Worked example: searching crystals that contain aluminium for a given mean nearest-neighbour distance

Among 10 crystals that contain aluminium, we search for one with a mean nearest-neighbour distance of 2.0433 Å within 0.0300 Å, calculating each candidate separately with PBE in Quantum ESPRESSO. The mean atomic mass of each candidate is already known and listed below.

```
candidate,mean atomic mass (u)
Sc3AlGaN5 (Imm2),30
AlPb (P4/mmm),117
AlGa3InP5 (Imm2),51
AlGaO3 (Cm),29
YAl2Ga2N5 (Cm),35
HfAl3 (I4/mmm),65
AlGaCu2Te4 (I-4),92
ZnAlTlO4 (R3m),52
Sc2AlGaN4 (Pmm2),30
TiTaAlC (R3m),67
```

Earlier results for crystals that contain aluminium show that those with a higher mean atomic mass mostly have a larger mean nearest-neighbour distance. This guides the choice of the next candidate. We begin with TiTaAlC and obtain 2.3236 Å. To bring the value down, AlGa3InP5 is calculated (mean atomic mass 51 u, lower): 2.4085 Å. Here the rule of thumb fails: AlGa3InP5 lies further from the target, so more than mean atomic mass matters. The search proceeds. To bring the result down, the search picks a crystal with a lower mean atomic mass: AlGaO3 (29 u). It gives 1.8438 Å. By a straight line through the two latest results, the target lies near a mean atomic mass of 37 u. Trying YAl2Ga2N5 (35 u) gives 2.0375 Å. With this crystal the search ends after four runs.